In this protocol the thickness of a film with (100) faces is varied until the mean nearest-neighbour distance of TiSi (Cmmm), calculated with PET-OMAD-S in UPET 0.3.1, matches 2.616 Å within 0.002 Å. Within the present set of calculations, the setting can take only the values 5.4, 7.2, 9 and 10.8 Å, and values in between are not accessible.

A first calculation at 5.4 Å gives a value of 2.657 Å. With the first run placed at the outermost setting and its result above the target, every remaining candidate lies on one side. The next step is 7.2 Å, and it gives 2.626 Å. Moving on in the same direction, as the last step did not go far enough, we calculate at 10.8 Å and obtain 2.616 Å. With this value inside the tolerance, the search is complete after three runs.